A search over the biaxial strain in the (010) plane for a target volume per atom of Sb4Te3Se3 (Pmn2_1)

The task is to find the biaxial strain in the (010) plane that brings the volume per atom of Sb4Te3Se3 (Pmn2_1) to 30.79 Å³, within 0.03 Å³. Each run is a calculation with PET-MAD-S 1.6+D3(BJ) in UPET. The choice of setting is limited. A run can be made at -1, -0.5, 0, +0.5 and +1 % only.

A first calculation at 0 % yields 30.57 Å³.

The current value is too low. We recall that stretching a crystal usually gives it more volume. This points to +1 % as the next setting, and the calculation gives 30.84 Å³.

The target lies between the results at 0 % and +1 %. The next run is therefore at +0.5 %, between the two. It gives 30.69 Å³.

The settings +0.5 % and +1 % are neighbours, and the target of 30.79 Å³ lies between their results. Neither result is within the tolerance. The closest is +1 %, with 30.84 Å³. A straight line between the two results reaches the target at about +0.83 %.